### Search among crystals of space group Imm2 that contain silicon for a crystal with a given Debye temperature

The question is which of 13 crystals of space group Imm2 that contain silicon has a Debye temperature of 415 K, within 20 K. I calculate the Debye temperature for one candidate at a time with MACE-MPA-0 in MACE. The table below lists the volume per atom of each candidate, taken from earlier calculations.

```json
[
  {"candidate": "Mg2Zn2SiSnO8", "volume per atom (Å³)": 10.99},
  {"candidate": "ZrHfTiSiO8", "volume per atom (Å³)": 11.13},
  {"candidate": "NbWMoSi6", "volume per atom (Å³)": 13.87},
  {"candidate": "Co3PdRuSi10", "volume per atom (Å³)": 13.99},
  {"candidate": "Si2GeSnO8", "volume per atom (Å³)": 9.59},
  {"candidate": "CoNiPtSi6", "volume per atom (Å³)": 14.19},
  {"candidate": "Zr2Si3O10", "volume per atom (Å³)": 28.15},
  {"candidate": "CoNiRuSi6", "volume per atom (Å³)": 13.87},
  {"candidate": "Co2Ni2RuSi10", "volume per atom (Å³)": 13.57},
  {"candidate": "Si4SnC5", "volume per atom (Å³)": 11.57},
  {"candidate": "VW3Si4Ge4", "volume per atom (Å³)": 14.21},
  {"candidate": "Si5Ge4C", "volume per atom (Å³)": 19.21},
  {"candidate": "CoNiMoSi6", "volume per atom (Å³)": 13.71}
]
```

Guide for the search: among crystals of space group Imm2 that contain silicon, earlier results show that a larger volume per atom mostly comes with a lower Debye temperature.

For the first candidate, Co3PdRuSi10, the result is 323 K.

The last value is too low. I continue with Si4SnC5, whose volume per atom of 11.57 Å³ is smaller, and get 826 K.

From a straight line through the previous two points, I expect the target at a volume per atom of roughly 13.55 Å³. I calculate Co2Ni2RuSi10 (13.57 Å³), the nearest one left, and obtain 426 K.

The result is close enough to 415 K, so this crystal is my answer.